The search covers 15 crystals of space group P-43m for a band gap of 2.55 eV, within 0.07 eV. Each candidate is run separately with PBEsol in Elk. Before these calculations, the crystal structures had been relaxed with PBE. Each candidate's mean atomic mass is known beforehand and listed below.

```
candidate  mean atomic mass (u)
AlGa3P4                   45.01
Ga4SbAs3                  78.18
Sn3As4                    93.69
SiC7                      14.02
In4As3P                   89.38
Al3GaP4                   34.32
GaIn3N4                   58.78
BeBi3PS4                  88.35
In4PN3                    66.53
ScIn3N4                   55.68
Al4As3P                   45.46
Mg3CdTe4                  86.97
ZnCd3Te4                 114.13
Ga3AlAs4                  66.98
In4SbAs3                 100.73
```

For crystals of space group P-43m, earlier results suggest that the band gap is mostly smaller where the mean atomic mass is higher, so the choice follows the mean atomic mass. The search starts with Al3GaP4, which gives 1.54 eV. To go up, the next choice is SiC7, whose mean atomic mass of 14.02 u is lower. It gives 2.54 eV. This crystal fits the target, so the search stops here.